This section determines the biaxial strain in the (110) plane at which the volume per atom of CaSn3 (Cu3Au type) reaches 26.126 Å³, within 0.100 Å³, using r2SCAN calculations in VASP. Runs can be carried out at -3, -1.5, 0, +1.5 and +3 %, and at no other setting.

Starting at 0 %, the calculation returns 26.666 Å³.

The value obtained so far is too high. Since stretching a crystal usually gives it more volume, the next run uses −1.5 %, which gives 26.150 Å³. The target of 26.126 Å³ is thereby met within the tolerance, and the search ends after two runs.